**Finding the biaxial strain in the (001) plane that gives K2CuSb (Cmcm) a chosen strain normal to the plane**

I tried to determine the biaxial strain in the (001) plane at which K2CuSb (Cmcm) reaches a strain normal to the plane of 1.89 %, allowing a deviation of 0.20 %. All runs were done with PBE in VASP. My calculations are limited to the settings -2, -1, +1 and +2 %.

For a starting point I chose +1 %. This gave -0.87 %.
Because a crystal that is stretched in a plane usually gets thinner across it, and my value was too low, I tried -2 % next and obtained 1.95 %.
The result is within the tolerance, which ended the search after two runs.